Tuning the mean nearest-neighbour distance of Si7SnC8 (Cm) by pressure

Task: find the pressure at which the mean nearest-neighbour distance of Si7SnC8 (Cm) reaches 1.873 Å, within 0.001 Å. Calculations with PBEsol in GPAW answer this. The available settings are 0, 3, 6 and 9 GPa, and nothing in between can be run.

At 0 GPa, the first result is 1.897 Å.

Because pressure usually brings the atoms closer together, a value that is too high calls for a move toward 6 GPa. There the result is 1.881 Å.

A straight line through the last two runs reaches the target near 9.0 GPa. The nearest available setting is 9 GPa, which gives 1.873 Å.

Close enough to 1.873 Å. The search stops after three runs.